Out of 13 crystals that contain arsenic, which one has an estimated Vickers hardness of 5.8 GPa, to within 0.1 GPa? I calculated the candidates one by one with PET-OMAD-S in UPET 0.3.1. The bulk modulus values below come from earlier calculations, one for each candidate.

| candidate | bulk modulus (GPa) |
|---|---|
| Al2In2Sb3As (R3m) | 47.73 |
| Al3AsP2 (I-4m2) | 77.89 |
| GaAl3As4 (R3m) | 66.50 |
| AlIn3As4 (I-42m) | 56.31 |
| In6Sb2AsP3 (P3m1) | 52.39 |
| Ga4In2SbAs3P2 (P1) | 60.63 |
| Ga7Sb6As (R3m) | 49.94 |
| Al4As3P (R3m) | 70.95 |
| In5As3P2 (R3m) | 57.03 |
| Al3GaSb2As2 (R3m) | 55.51 |
| Al6Sb3AsP2 (Pmm2) | 62.54 |
| Ga3InAs4 (P-4m2) | 60.43 |
| Al2BSb2As (P3m1) | 65.76 |

Among crystals that contain arsenic, the earlier results show a trend: a higher bulk modulus mostly comes with a higher estimated Vickers hardness. This tells us where to look.

1. For the first calculation I took Ga3InAs4. The result is 4.8 GPa.
2. That is too low, so the next candidate should have a higher bulk modulus: Al4As3P, with 70.95 GPa. It gives 5.6 GPa.
3. That falls short, so the next candidate is Al3AsP2, with a higher bulk modulus of 77.89 GPa. Its result is 6.1 GPa.

After three runs, the search ends without a match. Going by the results so far and the rule that guided the search, the crystal we want should have a bulk modulus between 70.95 GPa and 77.89 GPa, but none of the candidates left untried falls in that range. The closest result was that of Al4As3P, at 5.6 GPa.